To find which of 11 crystals that contain titanium reaches a band gap of 3.482 eV within 0.100 eV, the candidates are calculated in turn with G0W0@r2SCAN in VASP 6.6.1. The calculations start from structures that were relaxed earlier with HSE06.

The mean atomic mass of each candidate is already known and is listed below.

| candidate | mean atomic mass (u) |
|---|---|
| TiSnO4 (I-4m2) | 38.43 |
| ScTiO3 (Pmn2_1) | 28.16 |
| TiNiGe (half-Heusler) | 59.73 |
| Sr2HfTiO6 (P4/mmm) | 49.76 |
| Zr2HfTiS6O2 (C2) | 52.76 |
| CaTiO3 (I4/mcm) | 27.19 |
| SrTiO3 (I4/mcm) | 36.70 |
| Li8TiSnO8 (Amm2) | 19.45 |
| Ca2HfTiO6 (P4/mmm) | 40.25 |
| TiPtGe (half-Heusler) | 105.19 |
| Ba2ZrTiO6 (P4/mmm) | 50.97 |

In earlier results for crystals that contain titanium, the band gap mostly falls as the mean atomic mass rises, so that a higher mean atomic mass goes with a smaller band gap. The candidates are chosen accordingly. The first calculation is for Sr2HfTiO6. Its band gap comes out as 3.719 eV. Because the value is too high, the search turns to Zr2HfTiS6O2, which has a higher mean atomic mass (52.76 u). The calculation gives 1.885 eV. Because the value is too low, the search turns to Ba2ZrTiO6, which has a lower mean atomic mass (50.97 u). The calculation gives 3.448 eV. With this result inside the tolerance, the crystal is identified, and the workflow stops after three runs.